# Films that contain oxygen with a prescribed electron affinity

An electron affinity of 2.06 eV, within 0.20 eV, is sought among 14 films that contain oxygen, calculating the candidates one by one with LAK in VASP 6.6.1. All structures used here had previously been relaxed with r2SCAN. The following table gives, for each candidate, the band gap obtained in earlier calculations.

```
candidate     crystal structure    film  band gap (eV)
AlAgO2(010)              Pna2_1   3.4 Å            1.9
HfGeO4(010)                Cmmm  13.3 Å            2.2
ZrO2(100)              P4_2/nmc  10.8 Å            4.1
NbInO4(001)                P2/c  10.3 Å            3.2
LuOF(0001)                 R-3m  12.4 Å            4.9
YAsO4(001)               I4_1/a  11.1 Å            4.7
SnO2(001)                  Pbcn  13.1 Å            1.2
In2O3(0001)                R-3c   9.7 Å            2.1
KClO3(11-20)                R3m  11.4 Å            6.0
TiO2(10-11)              P6_222   7.8 Å            3.9
BaGeO3(001)          P2_12_12_1  12.8 Å            4.1
Ag2O(111)                 Pn-3m  10.9 Å            0.7
Ta2O5(010)                 Cmmm  13.1 Å            1.6
NaNO2(010)                 Imm2  13.6 Å            2.3
```

For films that contain oxygen, earlier results show that a larger band gap mostly goes with a smaller electron affinity, and this guides the choice. First, AlAgO2(010) is calculated, giving 4.40 eV. Too high. Moving to a larger band gap, the next candidate is ZrO2(100) (4.1 eV), which gives 2.11 eV. The result meets the target of 2.06 eV within the tolerance, so this is the crystal sought.